## Finding the biaxial strain in the (001) plane that gives TaNbO5 (P2_1/m) the wanted effective electron mass

This entry searches for the biaxial strain in the (001) plane at which the effective electron mass of TaNbO5 (P2_1/m) is 0.55 mₑ, allowing 0.01 mₑ. PBEsol calculations in SIESTA 5.4.2 supply the values. Before these calculations, all structures were relaxed with PBE. The setup allows runs at -0.8, 0, +0.8 and +1.6 %, with no settings in between or beyond these.

The run at 0 % comes out at 0.59 mₑ. The result lies above the target, and the direction is not yet known. A run at +1.6 % gives 0.67 mₑ. The straight line through the two latest points crosses the target at roughly -0.80 %. At -0.8 %, the nearest setting, the value is 0.56 mₑ. That is close enough to the target of 0.55 mₑ, and the search stops after three runs.